I want to find which of 16 crystals of three elements has an effective hole mass of 1.428 mₑ, within 0.070 mₑ. I calculate the effective hole mass for one candidate at a time with PBE in VASP. The minimum direct gap for every candidate is known from previous runs. Here they are:

| candidate | structure | minimum direct gap (eV) |
|---|---|---|
| Zn3CdSe4 | Pmm2 | 0.874 |
| Ca3ZnO4 | R-3m | 3.086 |
| Cu3BiS3 | P2_12_12_1 | 0.651 |
| CsK3Cl4 | R-3m | 4.930 |
| NbGaC2 | P6_3mc | 0.979 |
| Zn2P2O7 | C2/m | 4.112 |
| Mg4ZrN4 | P-43m | 2.792 |
| Al3BN4 | Cmc2_1 | 3.894 |
| SrSnSe2 | R-3m | 1.075 |
| AlGa4As5 | I-4m2 | 0.437 |
| MgGeN2 | Pna2_1 | 2.635 |
| ScIn3N4 | Cm | 0.658 |
| ZrTi3O8 | Pm | 3.066 |
| GaAl3As4 | Pm | 1.049 |
| AlIn3P4 | Pmm2 | 0.960 |
| Ag2CO3 | C2/m | 0.523 |

For crystals of three elements, earlier results suggest that when the minimum direct gap is larger, the effective hole mass is mostly larger as well. That guides my next pick. First run: SrSnSe2, with an effective hole mass of 0.332 mₑ. To bring the value up I chose MgGeN2, whose minimum direct gap of 2.635 eV is larger. Its result is 0.564 mₑ. That is too low, so next is a crystal with a larger minimum direct gap: Al3BN4, at 3.894 eV. It gives 0.686 mₑ. The result is below the target, so I picked CsK3Cl4, with a larger minimum direct gap of 4.930 eV. Result: 1.843 mₑ. A straight line through the last two results puts the target at a minimum direct gap of about 4.558 eV. Among those left, Zn2P2O7 comes nearest (4.112 eV), and it gives 1.422 mₑ. Close enough to 1.428 mₑ. This is the one.